Mean nearest-neighbour distance of ReWS4 (P-6m2) as a function of pressure

At which pressure does the mean nearest-neighbour distance of ReWS4 (P-6m2) reach 2.4085 Å, within 0.0004 Å? Calculations with rev-vdW-DF2 in VASP 6.6.1 are used to find out. Runs can be done only at 0, 1, 2, 3 and 4 GPa, and at no other settings.

Run one is at 0 GPa and comes out at 2.4109 Å. The current value is too high. It is known that pressure usually brings the atoms closer together, so 1 GPa is the sensible next setting. It gives 2.4086 Å. This is close enough to 2.4085 Å, and the search ends.